### Adjustment of pressure for a prescribed band gap of Tl3SbCl6 (Fm-3m)

For Tl3SbCl6 (Fm-3m), the pressure is to be found at which the band gap equals 0.79 eV to within 0.06 eV. The question is answered by calculations with LDA, using GPAW. Relaxation of the crystal structures had been carried out with PBE in advance. No settings other than 0, 1.5, 3 and 6 GPa were considered in the calculations.

The first run, at 0 GPa, gives 1.21 eV.

A value that was too high was obtained in the first run, which used one of the two extreme settings. The remaining candidates all lay on one side, and 1.5 GPa was taken next. The result was 0.76 eV. The target 0.79 eV is thereby reached within the tolerance, and no further runs were made.